Calculations with r2SCAN in VASP were run on 14 crystals of space group P1, one at a time, to find one whose band gap reached 1.0 eV within 0.2 eV.

Listed below is the mean atomic mass of each candidate, known in advance.

```
candidate,mean atomic mass (u)
H4CO,5
PbS,120
Ag5Sn2Sb3,114
ScAl3N4,23
NaScTe2,81
Si,28
H3F2,8
SiGe,50
LaAgS2,78
Al2InN3,35
Ga2AsP,61
WS2,83
In2BiP,117
Ga3AlN4,37
```

Among crystals of space group P1, a higher mean atomic mass had mostly gone with a smaller band gap in earlier results. The search was steered by this. Started with ScAl3N4, which gave 4.0 eV. The last result was above the target. Next was Ga2AsP, chosen for its higher mean atomic mass of 61 u, and it gave 1.5 eV. From a straight line through the last two points, the target lay at a mean atomic mass of about 69 u. LaAgS2, at 78 u, was the closest match left, and it gave 2.5 eV. Contrary to the guide, LaAgS2 gave a result further from the target, which showed that the mean atomic mass was not all that counted. Search continued. Result too high. Moved to a higher mean atomic mass with Ag5Sn2Sb3 (114 u): 0.0 eV. Result too low. Moved to a lower mean atomic mass with WS2 (83 u): 1.1 eV. Its result lay within the tolerance, so this was the crystal looked for. The search ended after five runs.